**A hunt through crystals of space group Imm2 for a given band gap**

Among 13 crystals of space group Imm2, we search for one with a band gap of 1.95 eV, within 0.04 eV, calculating each candidate in turn with LDA in SIESTA 5.4.2. The structures come from an earlier relaxation with r2SCAN.

The mean atomic mass of every candidate is already known, as the table below lists.

| candidate | mean atomic mass (u) |
|---|---|
| YSc2AlInN5 | 39 |
| Ga5SbAs4 | 77 |
| Hf2Ti2NbC2N3 | 61 |
| Al2Ga3Sb4As | 83 |
| GaBiTeS2 | 94 |
| Al4AgAu3O8 | 58 |
| GaIn2Sb3 | 111 |
| GaIn4P5 | 68 |
| Al5SbAs4 | 56 |
| Ga5P4N | 49 |
| GaAsTeS2 | 67 |
| In8Sb6AsP | 110 |
| Si3Ge3N8 | 30 |

Earlier data on crystals of space group Imm2 suggest that the mean atomic mass and the band gap move apart: a higher mean atomic mass mostly comes with a smaller band gap. The choice of candidates follows this.

Ga5P4N goes first, with a band gap of 0.24 eV. That is too low, so we pick a crystal with a lower mean atomic mass: Si3Ge3N8, with 30 u. It gives 1.97 eV. That matches the target of 1.95 eV, and the search ends after two runs.